# Pressure as a means to set the volume per atom of TiSiO4 (R-3m)

The aim here is to find the pressure that gives TiSiO4 (R-3m) a volume per atom of 18.75 Å³, within 0.06 Å³. All runs use rigid-ion Morse, in LAMMPS 22 Jul 2025. Values can be obtained at 0, 2, 4 and 8 GPa, but not in between.

The search starts at 0 GPa. This gives 20.00 Å³. The result so far is too high. Since pressure lowers the volume per atom, the next setting is 2 GPa. It gives 19.64 Å³.

A straight line through the last two points crosses the target at about 6.9 GPa. The run at 8 GPa, the nearest setting, gives 18.73 Å³. This is within the tolerance. The search ends here.